Screening crystals of space group P6/mmm for a target elastic constant C13

The question is which of 9 crystals of space group P6/mmm reaches an elastic constant C13 of 94 GPa, within 4 GPa. Each candidate is calculated in turn, with PET-OMAD-S in UPET. For each candidate, earlier calculations provide the formation energy. These values are listed below.

```json
[
  {"candidate": "YZr3B8", "formation energy (eV/atom)": -0.970},
  {"candidate": "LiCdC12", "formation energy (eV/atom)": 0.001},
  {"candidate": "SrGa2", "formation energy (eV/atom)": -0.513},
  {"candidate": "Hf3TaB8", "formation energy (eV/atom)": -0.979},
  {"candidate": "LaZn5", "formation energy (eV/atom)": -0.276},
  {"candidate": "LaZn3Si2", "formation energy (eV/atom)": -0.209},
  {"candidate": "BaGaAu4", "formation energy (eV/atom)": -0.319},
  {"candidate": "SrGa2Au3", "formation energy (eV/atom)": -0.479},
  {"candidate": "CaPt5", "formation energy (eV/atom)": -0.493}
]
```

The choice uses a trend seen before in crystals of space group P6/mmm. Crystals of this kind with a higher formation energy mostly have a lower elastic constant C13. Run 1 is for LiCdC12. It gives -49 GPa. This is too low. The next choice is YZr3B8, whose formation energy is lower, at -0.970 eV/atom. It gives 114 GPa. The result is too high. Next is a crystal with a higher formation energy: SrGa2, with -0.513 eV/atom. It gives 23 GPa. Status after three runs: no crystal found. The wanted formation energy lies between -0.970 eV/atom and -0.513 eV/atom, according to the data and the search rule. No candidate left to try has a formation energy in this window. The closest result came from YZr3B8 (114 GPa).